Searching among crystals of space group Immm that contain ruthenium for a given mean nearest-neighbour distance

Calculations with PET-OMat-S in UPET 0.3.1 are used to search 14 crystals of space group Immm that contain ruthenium for one whose mean nearest-neighbour distance comes to 2.4554 Å, allowing a deviation of 0.0200 Å, with one candidate calculated at a time.

The mean atomic mass of each candidate is already known and is listed in the table below.

```
candidate   mean atomic mass (u)
NiRu2                       86.9
MnNi5PtRu                   80.6
TiRu3O8                     39.9
Pt4Ru                      176.3
CoRu2Si6                    47.7
CoRu3                       90.5
NiRu3                       90.5
AlRu3                       82.5
PtRu3                      124.6
Ni3Ru2Si10                  43.9
Ni2RuSi6                    43.0
Pt2Ru                      163.7
Hf2NiRu                    129.2
Ni4RuSi10                   41.1
```

Previous results for crystals of space group Immm that contain ruthenium suggest a common trend: where the mean atomic mass is higher, the mean nearest-neighbour distance is mostly larger as well, and the search draws on this.

1. The first candidate is Pt2Ru, and its mean nearest-neighbour distance is calculated to be 2.7220 Å.
2. With the value too high, the next choice is CoRu3, which has a lower mean atomic mass of 90.5 u and gives 2.4630 Å.

With this result, the crystal in question is identified as the one that was sought, after two runs in total.